Calculations with LDA in CP2K were run on one candidate at a time to find which of 10 crystals of space group P3m1 that contain antimony had a maximum zone-centre phonon frequency without LO shift of 319 cm⁻¹, within 8 cm⁻¹. The following values of bulk modulus, one per candidate, came from earlier calculations.

| candidate | bulk modulus (GPa) |
|---|---|
| GaB2SbAs2 | 100.19 |
| Al2InSb3 | 52.85 |
| Zn2SbI | 34.91 |
| AgSbI4 | 34.79 |
| AlGaInSb3 | 52.03 |
| Al3Sb2As | 60.85 |
| Bi2SbS3 | 49.46 |
| AlGa2Sb2As | 59.82 |
| Bi2SbSe3 | 47.52 |
| Bi2SbTe3 | 43.54 |

Among crystals of space group P3m1 that contain antimony, a higher bulk modulus had mostly gone with a higher maximum zone-centre phonon frequency without LO shift in earlier results, and the choice was guided by this.

The first calculation, for Bi2SbSe3, gave 187 cm⁻¹. To bring the value up toward the target, Al3Sb2As was taken next for its higher bulk modulus of 60.85 GPa. The result was 362 cm⁻¹. The last two results, joined by a straight line, suggested a bulk modulus of about 57.57 GPa. The next run was therefore for AlGa2Sb2As, at 59.82 GPa, and gave 361 cm⁻¹. Since the last result exceeded the target, AlGaInSb3 was tried next, as its bulk modulus of 52.03 GPa was lower. It gave 321 cm⁻¹. Its result lay close enough to the target of 319 cm⁻¹, so this was the crystal that was looked for.